This section looks for a crystal among 12 sulfur-doped crystals whose change in volume per atom is 5.2 %, within 0.2 %. Candidates are calculated one after another with r2SCAN in VASP. For each candidate, the distance to the site's neighbours is already known from earlier calculations:

| candidate | crystal structure | defect | mean distance to neighbours (Å) |
|---|---|---|---|
| CaCd2P2 | P-3m1 | S-doped, cell of 30 atoms | 2.89 |
| SrSe | rock salt | S-doped, cell of 32 atoms | 3.08 |
| YN | rock salt | S-doped, cell of 32 atoms | 2.62 |
| Ca6PtO8 | Fm-3m | S-doped, cell of 60 atoms | 2.54 |
| Si5GeN8 | R-3m | S-doped, cell of 28 atoms | 2.17 |
| ScIn5N6 | R3 | S-doped, cell of 24 atoms | 2.54 |
| Sr2In2O5 | Ima2 | S-doped, cell of 36 atoms | 2.46 |
| RbPb2PBr2 | P-6m2 | S-doped, cell of 24 atoms | 3.05 |
| Zr2HfTiO8 | I-42m | S-doped, cell of 24 atoms | 2.41 |
| Rb2MoO4 | C2/m | S-doped, cell of 28 atoms | 2.22 |
| Si2GeN4 | spinel | S-doped, cell of 28 atoms | 2.22 |
| Li3PO4 | Pmn2_1 | S-doped, cell of 32 atoms | 1.99 |

Among sulfur-doped crystals, a larger distance to the site's neighbours has mostly gone with a smaller change in volume per atom in earlier results, and the search uses this as a guide. Starting with S-doped Rb2MoO4, the calculation gives 4.9 %. That is too low, so a crystal with a smaller distance to the site's neighbours comes next: S-doped Si5GeN8, with 2.17 Å. It gives 5.3 %. With this result, the search has found its crystal.